The search covers 8 crystals that contain titanium, and ends when a candidate with a formation energy of -1.8946 eV/atom, within 0.0900 eV/atom, is found. Each PBEsol calculation is done in Quantum ESPRESSO 7.5.

The candidates and their volume per atom, taken from earlier calculations, are shown below.

```
candidate   structure  volume per atom (Å³)
HfTi2N3        I4/mmm                 10.13
TiPtSi2        P2_1/m                 15.29
Hf2Ti2NbC5       Imm2                 11.08
SrCaTi2O6        Amm2                 11.67
TiNiSi4        P4/mmm                 14.42
YTi2AuO6       Pmn2_1                 11.70
TiTaAlRu         P4mm                 15.61
TiCuRu2           R3m                 13.61
```

In earlier results for crystals that contain titanium, those with a larger volume per atom have mostly had a higher formation energy. This trend, which holds for crystals that contain titanium, is used to guide the choice.

Starting with Hf2Ti2NbC5, the result is -0.8927 eV/atom. Since this lies above the target, the next candidate is HfTi2N3, with a smaller volume per atom of 10.13 Å³. It gives -1.9343 eV/atom. This crystal is therefore the one that was looked for, and no further candidates need checking.